Calculations with PBEsol, performed in the unnamed plane-wave code, are used to find the isotropic strain that brings the shortest interatomic distance of BaTiO3 (cubic perovskite) to 2.05 Å within 0.01 Å. Runs can be carried out at -1.78, -0.36, 0, +3.45 and +4.28 % and at no other settings.

The initial run is performed at 0 % and gives 1.99 Å. The last value was found to be too low. This points to the side of +4.28 %, because stretching the lattice lengthens the bonds, and a value of 2.07 Å was obtained with that setting. The last two runs define a straight line that meets the target near +3.21 %. The closest setting that can be used is +3.45 %, which gives 2.05 Å. This result meets the target within the tolerance. The search was accordingly concluded, three runs having been made in all.